Selecting from crystals of space group Ama2 by mean nearest-neighbour distance

The task is to find, among 13 crystals of space group Ama2, a crystal whose mean nearest-neighbour distance is 2.488 Å, to within 0.030 Å. Each candidate is calculated in turn with r2SCAN in the unnamed plane-wave code. We start from the mean atomic mass, which is known for all candidates. It is listed here:

```
candidate   mean atomic mass (u)
Nb2VNi                      73.9
NbV2As                      67.4
Al2PbO4                     46.5
LiHS                        13.3
Li2HgSiSe4                  69.8
HfNbN2                      74.9
Hf3TaSiGe                  136.2
CdCu2SiS4                   49.5
LiTaGaP3                    58.4
CdCu2SiSe4                  72.9
VMnZn                       57.1
CdCu2SiO4                   41.4
TaMnZn                     100.4
```

The choice is guided by earlier results for crystals of space group Ama2. In these, a higher mean atomic mass mostly comes with a larger mean nearest-neighbour distance.

The search starts with LiTaGaP3, which gives 2.434 Å. That is too low, so the next candidate should have a higher mean atomic mass: NbV2As, at 67.4 u. It gives 2.488 Å. This matches the target within the tolerance, so this crystal is the one we were looking for.